**Screening crystals that contain silver for a target mean nearest-neighbour distance**

This search covers 14 crystals that contain silver. The target is a mean nearest-neighbour distance of 1.75 Å, within 0.05 Å. PBE calculations in VASP 6.6.1 are run for one candidate at a time.

Below, the candidates are listed with their known mean atomic mass.

| candidate | structure | mean atomic mass (u) |
|---|---|---|
| BaZrAg2Te4 | Cmm2 | 119 |
| LiAg | P4/mmm | 57 |
| InNi3AgBi | P-6m2 | 101 |
| Zn2Ag3 | R-3m | 91 |
| InAgB4C4 | P2/m | 31 |
| Ag2PdP2O7 | C2/c | 41 |
| Ag3Ru | Cu3Au type | 106 |
| Al3AgPtRh | P4mm | 81 |
| Na12CuAgAu2O8 | Amm2 | 40 |
| AgBr | zinc blende | 94 |
| KNaAg2Se2 | Cm | 73 |
| CoAgAs2 | P-3m1 | 79 |
| Ag2Au2TeSe | Amm2 | 136 |
| CoAgRu2 | Pmmm | 92 |

Among crystals that contain silver, a higher mean atomic mass mostly goes with a larger mean nearest-neighbour distance. The search uses this rule to choose the next candidate.

The search begins with Al3AgPtRh, which gives a mean nearest-neighbour distance of 2.65 Å. The target is lower than this result. A candidate with a lower mean atomic mass is therefore chosen. InAgB4C4, at 31 u, gives 1.72 Å. This crystal meets the requirement. The search ends after two runs.